Searching crystals that contain copper for a target Fermi velocity

Among 10 crystals that contain copper, we look for a Fermi velocity of 3.983 ×10⁵ m/s, within 0.200 ×10⁵ m/s. One candidate at a time, revPBE calculations in FLEUR MaX-R8.1 give the Fermi velocity. We relax the crystal structures with PBEsol before these calculations. For each candidate we already know the mean atomic mass, as listed below.

| candidate | mean atomic mass (u) |
|---|---|
| MnCuPt (P3m1) | 105 |
| CuAgPt (P3m1) | 122 |
| LuTlCu2 (Heusler) | 127 |
| CoCuPt (P3m1) | 106 |
| NiCuPt (P3m1) | 106 |
| FeCu (R-3m) | 60 |
| InNiCu (I4mm) | 79 |
| CuO (zinc blende) | 40 |
| AlCu2Pt (I-4m2) | 87 |
| Cu2AgPt (I-4m2) | 108 |

Earlier results for crystals that contain copper suggest a rule of thumb. If the mean atomic mass is higher, the Fermi velocity is mostly higher as well, and this steers the search.

We start with LuTlCu2, which gives 7.958 ×10⁵ m/s.

The result is too high. Next comes InNiCu, whose mean atomic mass is lower at 79 u, and it yields 6.955 ×10⁵ m/s.

Too high, so we pick CuO, with a lower mean atomic mass of 40 u, and get 2.810 ×10⁵ m/s.

Fitting a straight line to the last two results gives about 51 u for the mean atomic mass. The closest candidate left is FeCu (60 u), which yields 3.787 ×10⁵ m/s.

This crystal meets the target of 3.983 ×10⁵ m/s, so the search ends after four runs.